The aim is to find the strain along [001] under uniaxial stress at which the volume per atom of Th3B2C3 (P2/m) reaches 15.980 Å³, to within 0.020 Å³. Calculations with r2SCAN in the unnamed code are used for this. The available settings are limited to -2, -1, 0, +1 and +2 %.

A first run at 0 % yields 16.189 Å³. Because stretching a crystal usually gives it more volume, a value that is too high points towards −1 %. That setting yields 16.089 Å³.

Drawing a straight line through the last two results gives about −2.1 %, so the next run is at −2 %, the nearest setting. It gives 15.991 Å³. This meets the target: 15.991 Å³ at −2 %, after three runs.